This entry searches for the biaxial strain in the (111) plane at which SrO (rock salt) has an in-plane stress of -0.591 GPa, within 0.100 GPa. All runs use rigid-ion Morse in LAMMPS. Runs are available only at -1, -0.5, +0.5 and +1 %.

At -1 %, the first run gives -1.177 GPa. The value is too low, and more stretching needs more tensile stress. So +0.5 % comes next. It gives 0.559 GPa. A straight line through the two latest runs meets the target at about -0.49 %. At -0.5 %, the nearest setting, the run gives -0.579 GPa. This is within the tolerance. The search ends.